Which of 14 crystals that contain rhodium has a formation energy of -0.424 eV/atom within 0.030 eV/atom? The formation energy is calculated with AM05 in VASP 6.6.1, one candidate at a time. The table gives the known mean atomic mass of each candidate.

```
candidate           mean atomic mass (u)
Al6Co2RhRu3 (Cmmm)                 57.16
Al3Rh2Ru (P4/mmm)                  64.64
NbRh (P4/mmm)                      97.91
RhSn (NiAs type)                  110.81
Ta6RhIr (Pm-3)                    172.60
Al3NiCuRh (Amm2)                   51.02
In2Rh (P4/mmm)                    110.85
RhGe (Pnma)                        87.77
Al6CoRh2Ru3 (Cmmm)                 60.82
TaNbRhRu5 (Pmm2)                  110.26
RhIrMo6 (Pm-3)                    108.85
RhBi (NiAs type)                  155.94
Al6Ni2PtRh3 (P4mm)                 65.26
Mn2CoRhGe2 (P-6m2)                 69.50
```

Since earlier results for crystals that contain rhodium show that a higher mean atomic mass mostly goes with a higher formation energy, the choice follows this trend.

RhGe comes first and gives -0.591 eV/atom.

This is too low, so a crystal with a higher mean atomic mass follows: TaNbRhRu5 (110.26 u), which gives -0.223 eV/atom.

Linearly, the last two results point to a mean atomic mass of about 97.98 u. Among the remaining candidates, NbRh (97.91 u) is closest. It gives -0.425 eV/atom.

This result is within tolerance of the target, so this is the crystal sought.